We have 13 crystals that contain antimony, and we want to find one with an elastic constant C11 of 60 GPa, within 6 GPa. The elastic constant C11 is calculated with MACE-MPA-0 in MACE, one candidate at a time.

The following table gives one value per candidate: its mean nearest-neighbour distance, as found in earlier calculations.

```
candidate       structure  mean nearest-neighbour distance (Å)
AlSb             wurtzite                               2.6884
InAgSb2             P-6m2                               2.9555
NiReSb       half-Heusler                               2.5439
BaSr2CaSb2O          I4mm                               2.8284
NaSbTeSe              R3m                               3.0097
KFe2Sb2            I4/mmm                               2.7741
Ga4InSbP4             R3m                               2.4279
NbCdSb2              P3m1                               2.7895
YSbO4            I4_1/amd                               1.9712
InBSbN                R3m                               1.8884
Mn3Pt3SbP2            P-6                               2.4788
Ga5SbP4               I-4                               2.4141
Mg3Si2GeSb6          P31m                               2.6524
```

Among crystals that contain antimony, a larger mean nearest-neighbour distance mostly goes together with a lower elastic constant C11, as earlier results show. This gives us a useful hint for choosing the next candidate.

To begin, we calculate AlSb and obtain an elastic constant C11 of 86 GPa. To bring the value down, a crystal with a larger mean nearest-neighbour distance is needed. BaSr2CaSb2O, with a mean nearest-neighbour distance of 2.8284 Å, gives 72 GPa. Joining the last two results with a straight line points to a mean nearest-neighbour distance near 2.9484 Å. We choose InAgSb2, whose mean nearest-neighbour distance of 2.9555 Å is closest, and get 57 GPa. This matches the target of 60 GPa, so this crystal is the one we were looking for. The search took three runs.